There are 15 films that contain fluorine to choose from, and the goal is an electron affinity of 5.09 eV within 0.20 eV. Candidates are calculated in turn with PBE in the unnamed plane-wave code.

Earlier calculations already provide the band gap of all candidates:

```
candidate,crystal structure,film,band gap (eV)
NaHClF(11-20),R3m,6.1 Å,4.8
Cs2YAgF6(110),Fm-3m,10.0 Å,2.6
KAlF4(100),I-4m2,11.0 Å,6.2
K2MgMnF6(110),C2/m,9.3 Å,2.2
CoF3(10-10),R-3c,4.4 Å,0.2
Cs5Cl3F2(110),–,"14 Å, F at the surface",3.5
AgHF2(10-10),R-3m,8.9 Å,0.9
Cd3Br2F4(111),–,"10 Å, Br at the surface",2.1
CdF2(111),fluorite,19.0 Å,3.0
Cs2TlMoF6(110),Fm-3m,6.8 Å,1.2
NaFeF3(110),Cmcm,12.1 Å,0.3
BaF2(001),Pnma,12.0 Å,5.9
SrF2(311),fluorite,8.8 Å,5.1
SnF2(001),P4_12_12,15.0 Å,3.1
KCaCO3F(11-20),P-6m2,7.7 Å,3.8
```

Among films that contain fluorine, a larger band gap has mostly gone with a smaller electron affinity in earlier results, so the next candidate is chosen accordingly.

1. I started with BaF2(001) and got an electron affinity of 0.97 eV.
2. Since the value falls short, a candidate with a smaller band gap comes next. That is Cd3Br2F4(111) (2.1 eV), which gives 5.06 eV.

That matches the target within the tolerance, so the search stops with this crystal.